The question in this section is which of 12 crystals that contain tantalum has an effective hole mass of 2.373 mₑ, to within 0.080 mₑ. The effective hole mass was calculated one candidate at a time with PBEsol in GPAW. Values of the band gap from earlier calculations are available for all the candidates and are listed in the table.

| candidate | structure | band gap (eV) |
|---|---|---|
| Ta2ZnO6 | P4_2/mnm | 2.8 |
| TaNbAg2O6 | R-3 | 1.3 |
| LaYTaNbO8 | C2 | 3.7 |
| Ta3SbO10 | P4mm | 1.4 |
| Lu3Y3Ta2O14 | C2 | 3.4 |
| Sc2TaNbO8 | P1 | 2.7 |
| CaZrTa2O8 | C2 | 3.5 |
| TaPb2SbO6 | Amm2 | 0.5 |
| TaNbCu6Te8 | P-42m | 0.9 |
| LuScTaNbO8 | P2 | 3.7 |
| TaPbNO2 | P4/mmm | 0.3 |
| TaInBiSbO8 | Cm | 2.1 |

For crystals that contain tantalum, earlier results suggest that a larger band gap usually goes with a larger effective hole mass. This trend helped to decide which candidate to try next.

The search started with TaNbAg2O6, giving an effective hole mass of 1.681 mₑ. The value is below the target, so the next candidate has a larger band gap. This is TaInBiSbO8 (2.1 eV), which gives 2.359 mₑ. As this falls within the tolerance, this crystal is the one sought, and no further crystals were examined.